**Searching crystals of space group I4/mmm that contain germanium for a target elastic constant C33**

In this example we had 11 crystals of space group I4/mmm that contain germanium and wanted to find one with an elastic constant C33 of 186.4 GPa, within 10.0 GPa. We calculated the elastic constant C33 with PET-OMAD-S in UPET 0.3.1, one candidate at a time. Earlier calculations had given us the volume per atom for each candidate. The table below lists them.

| candidate | volume per atom (Å³) |
|---|---|
| CaPd2Ge2 | 18.4 |
| W2Ge | 15.1 |
| SrCd2Ge2 | 23.2 |
| W2Ge3 | 15.0 |
| YRu2Ge2 | 17.3 |
| CaRh2Ge2 | 17.5 |
| SrAg2Ge2 | 20.8 |
| MoGe2 | 14.8 |
| NbGe2 | 16.0 |
| Ge | 24.2 |
| Ge3Te2S | 23.6 |

Among crystals of space group I4/mmm that contain germanium, a larger volume per atom had mostly gone together with a lower elastic constant C33 in earlier results. This pattern helped us decide which candidate to try.

The search started with SrAg2Ge2. The calculation gave 108.1 GPa. This was too low, so next we chose a crystal with a smaller volume per atom: CaPd2Ge2, whose volume per atom is 18.4 Å³. It gave 150.4 GPa. From a linear estimate through the last two points, the target lay near a volume per atom of 16.4 Å³. The nearest candidate left was NbGe2, with 16.0 Å³. Its result was 288.2 GPa. A straight line through the last two results put the target at a volume per atom of about 17.8 Å³. Of the candidates left, CaRh2Ge2 came nearest (17.5 Å³), and it gave 161.3 GPa. Using a linear estimate from the last two results, we expected the target at a volume per atom of about 17.2 Å³. Among the remaining candidates, YRu2Ge2 was nearest, at 17.3 Å³. It gave 191.4 GPa. The value lay within the tolerance, so this crystal was the one, and the search was complete after five runs.